The aim is to find the share of Cd replaced by Mg at which the volume per atom of CdSe (zinc blende) reaches 26.970 Å³, within 0.100 Å³. Calculations with PET-OMat-S in UPET are used. Runs can be made at 0, 33.3, 50, 83.3 and 100 % and at no other settings.

We start at 83.3 % and obtain 27.423 Å³. Since the value is too high and one point gives no direction, 100 % is tried next, giving 26.987 Å³. This is within tolerance of the target, 26.970 Å³, and the search ends after two runs.